Finding the share of Al replaced by Ga that gives Al3InO6 (R3) a target density

The density of Al3InO6 (R3) should come to 5.1 g/cm³, within 0.1 g/cm³. Runs with PBEsol in VASP search for the share of Al replaced by Ga that gives it. Settings are limited to 0, 33.3, 66.7 and 100 %.

First run at 66.7 %: 6.2 g/cm³. Too high. One run gives no direction, so the second is at 100 %, giving 6.7 g/cm³. That step went the wrong way, so the next run is at 33.3 %: 5.7 g/cm³. Right direction, not far enough. Next is 0 %, which gives 5.1 g/cm³. This is within tolerance of the target, so the search ends.